In4TeSeS2 (P3m1): in-plane stress as a function of biaxial strain in the (0001) plane

The question is at which biaxial strain in the (0001) plane the in-plane stress of In4TeSeS2 (P3m1) reaches -2.448 GPa, within 0.200 GPa. Calculations with PBE+D3(BJ) in the unnamed code answer it. The permitted settings are -3, -1.5, +1.5 and +3 %. Runs at other settings are not possible.

Run one is at +3 %. It gives 1.885 GPa. It is known that more stretching needs more tensile stress. The value reached so far is too high. The next run therefore uses +1.5 %. Its result is 1.000 GPa.

A straight line through the last two runs reaches the target at about -4.3 %. The nearest available setting is -3 %. It gives -2.516 GPa. The result matches the target of -2.448 GPa within the tolerance. The search stops after three runs.